This search goes through 12 crystals that contain nitrogen one at a time, calculating the density with revTPSS in VASP 6.6.1, until one reaches 3.45 g/cm³ within 0.10 g/cm³. The mean atomic mass of every candidate is already known and is listed below.

```
candidate    structure  mean atomic mass (u)
GaAlN2            P3m1                    31
SrZrN2            R-3m                    52
TaN              P-62m                    97
GaN        zinc blende                    42
InBN2            P-4m2                    38
Ti2N          I4_1/amd                    37
InAlN2           P-4m2                    42
Al2GaN3         I4/mmm                    28
InAlN2             R3m                    42
Fe3NiN           Pm-3m                    48
Ga2SbN            P3m1                    69
BN         zinc blende                    12
```

Previous results suggest that, for crystals that contain nitrogen, the density is mostly higher where the mean atomic mass is higher. Candidates are picked with this in mind.

Starting with Ti2N: 4.85 g/cm³.

Too high. Moving to a lower mean atomic mass, we try Al2GaN3 (28 u), which gives 5.24 g/cm³.

Al2GaN3 does not follow the rule of thumb: its result is further from the target. Mean atomic mass alone is not enough to guide the choice, and we go on. Since that is too high, BN is run next for its lower mean atomic mass (12 u). It gives 3.48 g/cm³.

This is the crystal we were looking for, so the search stops here.